## MgO (rock salt): the biaxial strain in the (111) plane that gives a chosen volume per atom

For MgO (rock salt), the biaxial strain in the (111) plane is sought at which the volume per atom equals 9.888 Å³ to within 0.030 Å³. The runs use PET-OMat-S in UPET. Calculations can be done at -1.6, -0.8, 0, +0.8 and +1.6 % and at no other setting.

The first value, obtained at 0 %, is 9.643 Å³.
It is known that stretching a crystal usually gives it more volume. With the current value too low, the search continues at +0.8 %, which yields 9.768 Å³.
A straight line through the last two runs reaches the target at about +1.57 %. The nearest setting available is +1.6 %, which gives 9.897 Å³.
With 9.897 Å³ at +1.6 %, the target of 9.888 Å³ is met after three runs.

The runs discussed so far appear in the table below, in chronological order.

| strain (%) | volume per atom (Å³) |
|---|---|
| 0 | 9.643 |
| 0.8 | 9.768 |
| 1.6 | 9.897 |